Selecting the strain along [010] under uniaxial stress for a given minimum direct gap in TaNbO5 (C2/m)

The aim is to determine the strain along [010] under uniaxial stress at which the minimum direct gap of TaNbO5 (C2/m) reaches 1.971 eV to within 0.010 eV. The question is addressed through calculations with PBE in VASP. Runs were possible at -2, -1, 0, +1 and +2 % only, and the discussion below is confined to these settings.

As a starting point, the calculation at 0 % gives 2.021 eV.
Because the value is too high and one run does not show which way to move, a second setting, +1 %, is tried. The result there is 1.966 eV.
This is sufficiently close to the target value of 1.971 eV, and the search ends here.